Let's search 11 crystals of space group R-3m for one whose effective electron mass comes to 0.603 mₑ, within 0.009 mₑ, calculating one candidate at a time with PBE in CP2K 2026.2. Earlier calculations have the minimum direct gap for all the candidates, listed below.

\begin{tabular}{lr}
\hline
candidate & minimum direct gap (eV) \\
\hline
Zr3HfO8 & 3.74 \\
Cs2ZrZn3F12 & 3.83 \\
Li6AgBiO6 & 0.55 \\
LiYF4 & 6.87 \\
Mg6HgS7 & 1.28 \\
BaPbF4 & 4.86 \\
Sc5Ga2N7 & 1.36 \\
NaYF4 & 6.75 \\
BaCaF4 & 6.55 \\
KYF4 & 7.17 \\
HfSn3S8 & 0.66 \\
\hline
\end{tabular}

Here is what guides the choice: among crystals of space group R-3m, a larger minimum direct gap mostly goes with a larger effective electron mass, going by earlier results.

1. The first candidate is Li6AgBiO6, and it gives 0.311 mₑ.
2. This undershoots. The search turns to BaPbF4, whose minimum direct gap is larger at 4.86 eV. The result is 0.600 mₑ.

This is the crystal that meets 0.603 mₑ, and we stop.